**The lattice parameter c of Ti2AlCu (Cmmm) as a function of pressure: search for the target value**

At which pressure does the lattice parameter c of Ti2AlCu (Cmmm) come to 2.847 Å, within 0.002 Å? This is answered by r2SCAN calculations carried out in VASP. Calculations can be carried out only at 0, 2, 4 and 6 GPa.

The calculation at 2 GPa yields 2.877 Å. It is known that pressure usually shortens the lattice parameters. With the current value too high, 4 GPa was therefore chosen next, and 2.862 Å was obtained.

A straight line through the last two runs reaches the target at about 6.0 GPa. The nearest available setting is 6 GPa, which gives 2.847 Å. Since the target is reached within the tolerance, the search is complete.